At which biaxial strain in the (0001) plane does the in-plane stress of Mg3P2 (P-3m1) come to -0.88 GPa, give or take 0.20 GPa? We answer this with PBEsol runs in VASP. The available settings are limited to -1, -0.5, +0.5 and +1 %, and the answer must be sought among these.

First run at -1 %: -1.59 GPa.
With the value too low and knowing that more stretching needs more tensile stress, we step over to -0.5 %. That run gives -0.78 GPa.
That matches -0.88 GPa within the tolerance. Search finished.
If we interpolate between the runs, the exact value of -0.88 GPa falls at about -0.562 %.